The aim is to find which of 13 single layers has an electron affinity of 5.40 eV, to within 0.06 eV. The electron affinity is calculated with r2SCAN+rVV10 in VASP, one candidate at a time. All crystal structures were relaxed beforehand with PBE+D3(BJ).

The following table lists the band gap of the candidates, drawn from calculations carried out earlier.

| candidate | band gap (eV) |
|---|---|
| Hf3TeS5 | 0.17 |
| CrI2 | 0.51 |
| GaSe | 2.51 |
| CdF2 | 4.50 |
| Bi2Se2S | 1.28 |
| SiGe2P3 | 2.02 |
| Bi2Te3 | 1.36 |
| VClO | 0.16 |
| Bi2SbAsTe5Se | 0.72 |
| ZrSnS4 | 0.57 |
| SbBrO | 2.05 |
| MoSeS | 1.78 |
| HfBrN | 2.32 |

Among single layers, a larger band gap has mostly gone with a smaller electron affinity in earlier results, and the choice of candidates is guided by this. For Bi2Te3, the first candidate, the electron affinity comes out at 4.25 eV. This is too low, so the next candidate has a smaller band gap: VClO, with 0.16 eV. It gives 5.43 eV. The crystal sought has therefore been found, after two runs.